We seek the biaxial strain in the (001) plane at which Pt3IrSi4 (Pm) has a volume per atom of 14.97 Å³, to within 0.02 Å³, and determine it with PBE calculations in VASP 6.6.1. Only a discrete set of settings can be examined here, namely -2.25, -1.5, -0.75 and 0 %.

A first calculation at 0 % yields 15.09 Å³. It helps here to recall that stretching a crystal usually gives it more volume. The value obtained so far is too high, so the next run uses -0.75 %, on the side this indicates, and yields 14.96 Å³. The target of 14.97 Å³ is thus met within the tolerance, and the search ends.